## Required biaxial strain in the (0001) plane for a given mean nearest-neighbour distance of Ga4As3P (R3m)

I need the biaxial strain in the (0001) plane at which Ga4As3P (R3m) has a mean nearest-neighbour distance of 2.4582 Å, with a tolerance of 0.0009 Å. To find it I ran PBE calculations in the unnamed plane-wave code at several settings. My runs are limited to -0.5, 0, +0.5 and +1 %.

My first setting was 0 %, which gives 2.4459 Å. The value so far is too low. Since stretching a crystal usually moves its atoms apart, I moved to +0.5 %, which gave 2.4523 Å.

A linear estimate from the last two points puts the target near +0.96 %. I ran the closest setting, +1 %, and got 2.4581 Å. That is within tolerance, so I stopped there.